The question is which of 13 films that contain tantalum reaches a surface energy of 1.87 J/m², within 0.07 J/m². Candidates are calculated one after another using SevenNet-l3i5 in SevenNet.

Mean nearest-neighbour distance of each candidate, from earlier calculations:

```
candidate	crystal structure	film	mean nearest-neighbour distance (Å)
Ta6Nb(100)	C2/m	15.4 Å	2.8099
TaAl2Ni(100)	I-4m2	9.4 Å	2.6122
TiTaO4(010)	Cmmm	10.2 Å	1.9633
HfTaSi(110)	Fmmm	4.5 Å	2.6626
YTaO4(010)	P2/c	11.1 Å	1.9738
TaWSi4(010)	Cmmm	16.0 Å	2.6663
TaVO5(010)	P2_1/m	3.7 Å	1.7815
TaNb2C3(010)	Immm	6.7 Å	2.1869
TiTaSi4(110)	F222	4.1 Å	2.6418
TaVO4(100)	I-4m2	5.8 Å	1.9190
TaInS2O2(100)	Cmmm	10.1 Å	2.1338
TaMoC2(11-20)	P-6m2	8.8 Å	2.1307
ZrTaMo(010)	Cmmm	20.8 Å	2.7147
```

The choice follows earlier results for films that contain tantalum: those with a larger mean nearest-neighbour distance mostly have a higher surface energy as well.

A first calculation for HfTaSi(110) gives 2.05 J/m². Since the value is too high, TaAl2Ni(100) is tried next for its smaller mean nearest-neighbour distance of 2.6122 Å. It gives 1.84 J/m². The search ends here, with this crystal as the answer.